Here we search for the biaxial strain in its plane that gives SnS2 (single layer) an electron affinity of 4.964 eV, within 0.008 eV, using HSE06@PBE in GPAW 26.7.0. The structures used here come from an earlier relaxation with PBEsol, a different method. Keep in mind that runs can be done at 0, +0.75, +1.5 and +3 % and nowhere in between.

A first run at +0.75 % gives 4.924 eV. Too low. To learn which way to move, we run a second time at +3 % and get 5.040 eV. Draw a straight line through the last two results: it hits the target near +1.53 %. The nearest setting we can use is +1.5 %, and it gives 4.965 eV. This is within the tolerance, so the search stops here.

All runs described so far are collected in the following table in the order of calculation.

<table>
<tr><th>strain (%)</th><th>electron affinity (eV)</th></tr>
<tr><td>0.75</td><td>4.924</td></tr>
<tr><td>3</td><td>5.040</td></tr>
<tr><td>1.5</td><td>4.965</td></tr>
</table>